Identification of a crystal with a specified maximum zone-centre phonon frequency without LO shift among crystals that contain silicon

The aim is to identify which of 8 crystals that contain silicon has a maximum zone-centre phonon frequency without LO shift of 750.9 cm⁻¹, within 20.0 cm⁻¹. The maximum zone-centre phonon frequency without LO shift is calculated for one candidate at a time with PBEsol in the unnamed plane-wave code.

For each candidate, the volume per atom has been obtained in earlier calculations. These values are listed here.

```
candidate,structure,volume per atom (Å³)
WMoSi2Ge2,P4/mmm,14.074
Nb2Si2C3,I4/mmm,11.169
Cd2SiO4,I4/mmm,10.422
TaWSi2C4,P3m1,11.800
ZrTiSi2Ge2,F222,15.839
NbSi2,P6_222,14.385
CdCu2SiSeS3,Cm,19.406
Nb2VSi6,C222,13.796
```

In earlier results for crystals that contain silicon, the volume per atom and the maximum zone-centre phonon frequency without LO shift mostly move in opposite directions: a larger volume per atom goes with a lower maximum zone-centre phonon frequency without LO shift. This trend is used in selecting the next candidate.

The search begins with ZrTiSi2Ge2, giving 387.2 cm⁻¹.

As the last result is too low, Cd2SiO4, with a smaller volume per atom (10.422 Å³), was calculated next and gave 791.1 cm⁻¹.

A straight line through the last two results put the target at a volume per atom of about 10.961 Å³. Of the remaining candidates, Nb2Si2C3 came nearest (11.169 Å³) and gave 726.8 cm⁻¹.

The range from 10.422 Å³ to 11.169 Å³ is indicated for the volume per atom of the wanted crystal by the results so far and by the rule used to guide the search. No untried candidate is found in that range, so the search is closed without a result. The closest value obtained was that of Nb2Si2C3, 726.8 cm⁻¹.